# A search over biaxial strain in the (0001) plane for a target maximum zone-centre phonon frequency without LO shift in Mg3BiSb (P3m1)

At which biaxial strain in the (0001) plane does Mg3BiSb (P3m1) reach a maximum zone-centre phonon frequency without LO shift of 244.1 cm⁻¹, within 0.5 cm⁻¹? We determine this by r2SCAN calculations with the unnamed plane-wave code. Keep in mind that calculations are possible at -1.6, -0.8, 0, +0.8 and +1.6 % and at no other settings.

Run 1 is made at -0.8 %. Result: 248.9 cm⁻¹.

The result lies above the target. Since one run gives no direction, we probe at 0 % and get 246.4 cm⁻¹.

Drawing a straight line through the last two results, we expect the target near +0.74 %. The closest setting we can use is +0.8 %. It gives 243.8 cm⁻¹.

The result is within the tolerance, which completes the search. In total we made three runs.